So, for LaBiO4 (C2/c): which thickness of a film with (001) faces brings its band gap to 0.96 eV, to within 0.02 eV? We'll work it out with BLYP, using Quantum ESPRESSO. The geometries come from an earlier relaxation with HSE06. We can only run it at 4.1, 6.2, 8.3 and 10.3 Å, so those are the settings to pick from.

First try: 6.2 Å, which gives 1.04 eV. We're over the target. To see which way things go, we try 10.3 Å, and that gives 0.96 eV. So 10.3 Å is the answer, with 0.96 eV. That took two runs.